The aim is to find the biaxial strain in the (0001) plane at which the volume per atom of NbW2MoSe8 (P3m1) reaches 19.4 Å³, within 0.1 Å³. This is determined with PBE+D3(BJ) calculations in VASP 6.6.1. Runs are available at -3.6, -2.4, -1.2 and 0 % and at no intermediate or further settings.

The first calculation is done at -1.2 % and gives 19.7 Å³. So far the result is too high. From physics, stretching a crystal usually gives it more volume. Accordingly, -2.4 % was run next, and it gave 19.4 Å³. Since this is close enough to 19.4 Å³, the search is complete.